Screening crystals of three elements for a target minimum direct gap

Sought is the one among 11 crystals of three elements whose minimum direct gap equals 0.643 eV within 0.100 eV. Each candidate is calculated in turn with PBE using Quantum ESPRESSO. Already available for all candidates is the mean atomic mass, listed here.

```
candidate         structure  mean atomic mass (u)
Rb4SnO4                 P-1                 58.29
Al3Ga4As7               R3m                 63.16
Y3ScO6                P-3m1                 40.77
K4Br3Cl               Pm-3m                 53.94
CuBS2                 I-42d                 34.62
RuSO                 Pmn2_1                 49.71
SnPbTe2                Pmm2                145.28
LaScO3     cubic perovskite                 46.37
Ga6AsP5                  Cm                 54.01
Pb6SeS5               P-3m1                123.54
ScInO3                  R-3                 41.55
```

Guiding the choice is a trend seen in earlier results for crystals of three elements: a higher mean atomic mass mostly goes with a smaller minimum direct gap.

First comes Pb6SeS5, whose minimum direct gap comes out as 0.477 eV.

With the value below the target, Al3Ga4As7 is tried next for its lower mean atomic mass of 63.16 u. The result is 0.597 eV.

This is the crystal that was looked for, and the search ends here.